### Crystals of space group Pm that contain tin screened for a target density of states near the Fermi level

Task: among 11 crystals of space group Pm that contain tin, find one with a density of states near the Fermi level of 0.655 states/eV per atom ± 0.020 states/eV per atom. Candidates are calculated one by one with rev-vdW-DF2 in VASP.

The mean nearest-neighbour distance of each candidate, taken from earlier calculations, is listed below.

| candidate | mean nearest-neighbour distance (Å) |
|---|---|
| CdSnTeSe | 2.90 |
| Nb3Ir3Si2GeSn | 2.51 |
| ReSnTe2Se2 | 2.62 |
| VSnSe2S2 | 2.45 |
| HfSnTe2Se2 | 2.75 |
| TaSnSe2S2 | 2.54 |
| Nb3Co3Si2GeSn | 2.39 |
| Zn3SnTe2Se2 | 2.69 |
| TiSnSe3S | 2.54 |
| CdSnSeS | 2.73 |
| Cd2Sn2Se3S | 2.81 |

In earlier results for crystals of space group Pm that contain tin, the density of states near the Fermi level is mostly lower where the mean nearest-neighbour distance is larger. This was taken as a guide for the search among crystals of space group Pm that contain tin.

The search begins with CdSnSeS, which gives 0.087 states/eV per atom. Too low. Next is Nb3Co3Si2GeSn, whose mean nearest-neighbour distance is smaller (2.39 Å). Result: 0.885 states/eV per atom. By the linear estimate, the mean nearest-neighbour distance should be about 2.49 Å. Nearest among the remaining crystals: Nb3Ir3Si2GeSn, 2.51 Å, giving 0.655 states/eV per atom. The crystal sought is therefore this one. No further candidates were examined.